**Search among crystals of space group I-42d that contain phosphorus for a target shear modulus**

The aim was to find which of 10 crystals of space group I-42d that contain phosphorus had a shear modulus of 49 GPa, within 3 GPa. The shear modulus was calculated with PBEsol in VASP 6.6.1 for one candidate at a time. Values of the formation energy for each candidate were available from earlier calculations and are listed in the following table.

| candidate | formation energy (eV/atom) |
|---|---|
| In2AsP | −0.198 |
| Al2AsP | −0.502 |
| ZnSiP2 | −0.315 |
| CdPbP2 | 0.123 |
| CdGeP2 | −0.091 |
| LiPN2 | −0.965 |
| AgPN2 | −0.185 |
| NaPN2 | −0.783 |
| CuGeP2 | −0.052 |
| CuPN2 | −0.315 |

Earlier results for crystals of space group I-42d that contain phosphorus showed that those with a higher formation energy mostly had a lower shear modulus, and this guided the choice of candidates. The first calculation, for LiPN2, yielded 99 GPa. Being too high, the result led to the choice of Al2AsP, a crystal with a higher formation energy of −0.502 eV/atom, which yielded 43 GPa. Being too low, the result led to the choice of NaPN2, a crystal with a lower formation energy of −0.783 eV/atom, which yielded 86 GPa. The search, which comprised three runs in total, did not produce the wanted crystal. Its guiding rule and the results obtained up to that point required a formation energy from −0.783 eV/atom to −0.502 eV/atom, and no remaining candidate met this condition. The nearest result, 43 GPa, belonged to Al2AsP.